### Adjustment of share of Se replaced by S to obtain a given lattice parameter a in Ga2CuPSe2 (I-4m2)

For Ga2CuPSe2 (I-4m2), the share of Se replaced by S is sought at which the lattice parameter a equals 3.889 Å, with a tolerance of 0.006 Å. The values are obtained from calculations with HSE06 in the unnamed code. Only the settings 0, 25, 50, 75 and 100 % are accessible to calculation.

The search begins at 25 %, where the result is 3.876 Å.

The value falls short of the target, but one run gives no indication of the direction to take. A second run at 0 % gives 3.907 Å.

The settings 0 % and 25 % are adjacent among those available, and the target of 3.889 Å lies between their results, yet neither result falls within the tolerance. The closer of the two is 25 %, with 3.876 Å. Linear interpolation between the two results places the target at about 15 %.